The task is to find, among 10 single layers, one with an ionisation energy of 6.27 eV, give or take 0.04 eV. Each candidate is calculated in turn with LDA in PySCF. These calculations start from structures relaxed with PBEsol. The following table shows the band gap of each candidate. These values come from earlier calculations.

| candidate | band gap (eV) |
|---|---|
| Ge2TeSe | 0.5 |
| BiSb3Te6 | 0.7 |
| PtS2 | 1.8 |
| NbReW2S8 | 1.1 |
| PtTe2 | 0.8 |
| NbReS4 | 1.4 |
| BiSb3S6 | 0.6 |
| SrBiS2F | 0.7 |
| PtSe2 | 1.4 |
| GeS | 1.2 |

Earlier results for single layers show a pattern. Those with a larger band gap mostly have a higher ionisation energy. That helps steer the search.

The first calculation is for BiSb3S6. It yields 5.89 eV. The result is too low. The next pick is BiSb3Te6, with a larger band gap of 0.7 eV. It returns 5.23 eV. Against expectation, the result for BiSb3Te6 drifts away from the target. So the band gap is only part of the picture. The search carries on. We fell short, so the next pick has a larger band gap. That is NbReS4, with 1.4 eV, giving 5.89 eV. The last two results define a straight line. It reaches the target at a band gap of roughly 1.8 eV. PtS2, at 1.8 eV, is the nearest candidate left, and it gives 6.26 eV. This crystal is the one the search was looking for.